### Dependence of the density of Si (Ia-3) on the share of Si replaced by Ge

This section describes how I searched for the share of Si replaced by Ge at which the density of Si (Ia-3) equals 4.81 g/cm³ within 0.20 g/cm³, with calculations at the PET-OMAD-S level in UPET 0.3.1. Only 0, 25, 62.5, 87.5 and 100 % can be used as settings.

At 100 %, the first calculation yields 5.78 g/cm³. First run: an extreme setting, and the value is too high. There is nothing further out in that direction, so the search moves the other way. 87.5 % gives 5.45 g/cm³. Drawing a straight line through the two most recent results puts the target at roughly 63 %. The nearest setting I can use is 62.5 %. It gives 4.73 g/cm³. The value is within the tolerance, so the search was complete after three runs.